We want to find the pressure at which the density of Si3Ge5 (P3m1) reaches 4.180 g/cm³, within 0.006 g/cm³. To answer this, we run calculations with PBE in GPAW 26.7.0. We can only run the calculations at 0, 0.5, 1, 1.5 and 2 GPa.

We start at 0 GPa and obtain 4.127 g/cm³. The current value is too low, and pressure raises the density. The next setting is therefore 1 GPa. It returns 4.184 g/cm³. This lies within the tolerance of the target, so the search ends after two runs. An interpolation between the runs gives about 0.930 GPa as the setting for exactly 4.180 g/cm³.